My aim in this section is to find the share of Zr replaced by Hf at which ZrN (rock salt) attains a transverse speed of sound of 4.29 km/s, to within 0.06 km/s. The calculations were done with PBEsol, using VASP. Calculations are available only at the following settings: 0, 25, 50, 75 and 100 %.

The first run, at 0 %, gives 4.68 km/s.
I began at one end of the range of settings, and the result there was too high. All remaining candidates lie on the opposite side, so the second run uses 50 %. It gives 3.97 km/s.
Drawing a straight line through the two most recent points, I expect the target at about 27 %. The nearest setting I can use is 25 %, giving 4.28 km/s.
The result falls within the tolerance, and three runs were enough to reach it.

All of the runs discussed so far appear in the table that follows, in the order in which I performed them.

```
share replaced (%)  transverse speed of sound (km/s)
0                                               4.68
50                                              3.97
25                                              4.28
```